# Setting the density of Mo4SeS7 (Cm) by adjusting the biaxial strain in the (001) plane

At what biaxial strain in the (001) plane does Mo4SeS7 (Cm) reach a density of 5.28 g/cm³, to within 0.01 g/cm³? Calculations with PBE+D3(BJ) in VASP answer this. The runs are restricted to 0, +0.75, +1.5 and +2.25 %. No other settings can be used.

At 0 %, the first value obtained is 5.41 g/cm³. The current value is too high. It is known that stretching a crystal usually lowers its density, so +1.5 % is the sensible next step. The run at +1.5 % gives 5.28 g/cm³. The result lies within the tolerance, which ends the search after two runs.